This section follows a search for the biaxial strain in the (001) plane that gives In3As2P (I-4m2) a maximum zone-centre phonon frequency without LO shift of 310 cm⁻¹, within 1 cm⁻¹, the maximum zone-centre phonon frequency without LO shift being calculated with SevenNet-l3i5 in SevenNet. At our disposal are runs at the settings -1.5, 0, +1.5 and +3 % and at no others, and it is within this set that the answer has to be found.

At +3 %, the starting point, the result is 301 cm⁻¹. Since the first run used a boundary setting and fell short of the target, there was no choice about the direction in which to proceed. The following run, with 0 %, gave 310 cm⁻¹. That is close enough to 310 cm⁻¹, so no further run is needed.